We want the mean nearest-neighbour distance of Mn2Cu2GeSb (Pmm2) to come to 2.512 Å, give or take 0.001 Å, and we look for the biaxial strain in the (100) plane that does this. Each run is a PBEsol calculation in VASP. Only -1, 0, +1 and +2 % can be chosen as settings for a run.

The starting run at 0 % comes out at 2.525 Å. So far the result is too high. We know that stretching a crystal usually moves its atoms apart, and this tells us which side to move to. The next setting is -1 %, and it gives 2.512 Å. With this, we are within the tolerance of the target, and no further runs are needed.